This search looks for the biaxial strain in the (001) plane at which the volume per atom of Ti5SiN8 (F-43m) equals 10.389 Å³, with a tolerance of 0.020 Å³. The calculations are done with PET-MAD-S 1.6 in UPET. Calculations are available only at -2, -1, 0, +1 and +2 %.

Run one is made at +2 % and gives 10.613 Å³.

The value so far is too high. Since stretching a crystal usually gives it more volume, the next setting is 0 %. It gives 10.395 Å³. This is within the tolerance, and the search ends.